Searching films with (11-20) faces for a chosen electron affinity

The task is to find which of 9 films with (11-20) faces has an electron affinity of 3.6 eV, to within 0.1 eV. Calculations with PBEsol in the unnamed code give the electron affinity of one candidate at a time.

Earlier calculations give the band gap of each candidate, as the table below lists.

| candidate | crystal structure | film | band gap (eV) |
|---|---|---|---|
| In2AsN(11-20) | R3m | 5.8 Å | 0.2 |
| ZnAl4As4Se(11-20) | R3m | 8.0 Å | 1.2 |
| ZnCdSe2(11-20) | P3m1 | 12.4 Å | 1.4 |
| Zn4Se3S(11-20) | R3m | 3.9 Å | 2.5 |
| CdHgTeSe(11-20) | R3m | 6.7 Å | 0.9 |
| Ga3SbAsP(11-20) | P3m1 | 4.1 Å | 1.4 |
| AlAuTe2(11-20) | P3m1 | 4.4 Å | 1.8 |
| AlInSbN(11-20) | P3m1 | 3.9 Å | 1.5 |
| Ga3In2As5(11-20) | R3m | 8.3 Å | 1.0 |

The choice follows a trend from earlier results for films with (11-20) faces: those with a larger band gap mostly have a smaller electron affinity.

First in line is CdHgTeSe(11-20), with a calculated electron affinity of 4.3 eV. That is too high, so the next candidate has a larger band gap: AlAuTe2(11-20), at 1.8 eV. It gives 3.7 eV. The search therefore ends with this crystal, after two runs.